# RbKIBr (P4/mmm): search over biaxial strain in the (110) plane for a target volume per atom

Goal: a volume per atom of 41.50 Å³ (within 0.10 Å³) for RbKIBr (P4/mmm), to be reached by adjusting the biaxial strain in the (110) plane. All runs used PBEsol in VASP 6.6.1. The runs were limited to -1.6, -0.8, 0, +0.8 and +1.6 %. No other settings were possible.

The series began at 0 %, with a result of 42.09 Å³.
So far the result was too high. It is known that stretching a crystal usually gives it more volume. On that basis −1.6 % was chosen next. It gave 40.90 Å³.
The last two results, joined by a straight line, put the target near −0.79 %. The next run was at −0.8 %, the closest available, and gave 41.49 Å³.
The search ended here, since the result was inside the tolerance. Total: three runs.